The task is to find a transverse speed of sound of 5.59 km/s, within 0.10 km/s, among 15 crystals of space group R-3m. Candidates are calculated one at a time using PBEsol in Quantum ESPRESSO 7.5. Below is the mean nearest-neighbour distance of each candidate, as obtained in earlier calculations.

```
candidate  mean nearest-neighbour distance (Å)
SrZrN2                                    2.35
RbTlO2                                    2.45
Ca2PCl                                    2.85
K4SeS                                     3.19
InAgSe2                                   2.79
Hf2TiB6                                   2.00
RbLaO2                                    2.58
Zr2CN                                     2.30
NaCoO2                                    2.02
Ba2PCl                                    3.19
Zn3CdO4                                   2.16
MgGeN2                                    2.08
LiAlO2                                    1.96
LiYSe2                                    2.80
Sc2ZrB6                                   2.04
```

Candidates are chosen using a trend seen in earlier results for crystals of space group R-3m. Those with a larger mean nearest-neighbour distance mostly show a lower transverse speed of sound. We begin with Hf2TiB6, which gives 5.24 km/s. Too low. The next choice is LiAlO2, whose mean nearest-neighbour distance of 1.96 Å is smaller, and its result is 5.62 km/s. That meets the target of 5.59 km/s within the tolerance. The search ends here, after two runs.